### Looking through crystals that contain bromine for a given mean nearest-neighbour distance

Using PBEsol in GPAW, we calculate the mean nearest-neighbour distance of 14 crystals that contain bromine one by one until a value of 2.832 Å, within 0.020 Å, is found. The mean atomic mass of each candidate is already known and is listed in the table below.

```
candidate     structure  mean atomic mass (u)
CsCu2Br3           Cmcm                  83.3
NaCuBr2            R-3m                  61.6
Cs2LiInBr6       P4/mmm                  86.7
CsHgBr3          P6_3mc                 114.6
InBr               Cmcm                  97.4
Cs2Mg2I3Br3       P-6m2                  93.5
KSn2AsBr2         P-6m2                  85.2
Ca6As2Br3Cl3       P4mm                  52.6
Ni2BrN            P-4m2                  52.8
Ag2BrF             Amm2                  78.7
CsSnIBr2         P4/mmm                 107.7
Rb2SbBr6          Fm-3m                  85.8
Na2Li2AsBr          R3m                  35.8
K2WI3Br3            R3m                  98.0
```

Among crystals that contain bromine, a higher mean atomic mass mostly goes with a larger mean nearest-neighbour distance, as earlier results show. This tells us which candidates to try first.

The first candidate is Ag2BrF. Its mean nearest-neighbour distance is 2.587 Å. Too low. Following the rule of thumb, we move to a higher mean atomic mass and calculate K2WI3Br3 (98.0 u), which gives 2.840 Å. Since the result falls within the tolerance, the search ends with this crystal.